### Screening crystals of space group P4/mmm that contain fluorine for a target mean nearest-neighbour distance

One at a time, candidates from 9 crystals of space group P4/mmm that contain fluorine are calculated with PET-MAD-S 1.6 in UPET 0.3.1, until one shows a mean nearest-neighbour distance of 2.333 Å within 0.020 Å. Below, each candidate is listed with its mean atomic mass, which is known beforehand.

```
candidate,mean atomic mass (u)
RbNaMg2F6,27.1
RbNaF2,36.6
MgCdF4,35.5
SrAlS2F,39.5
Na2BrF,36.2
InH2F,34.0
BaCaF4,42.2
KNaF2,25.0
CsNaF2,48.5
```

The choice is guided by a trend seen in earlier results for crystals of space group P4/mmm that contain fluorine: those with a higher mean atomic mass mostly show a larger mean nearest-neighbour distance.

Starting with InH2F, the mean nearest-neighbour distance comes out at 1.941 Å. The result is below the target. The next candidate, BaCaF4, has a higher mean atomic mass of 42.2 u and gives 2.463 Å. A linear estimate places the target at a mean atomic mass of about 40.2 u. The nearest candidate still available is SrAlS2F, with 39.5 u, and its result is 2.340 Å. This crystal is the one that was looked for, so the search ends after three runs.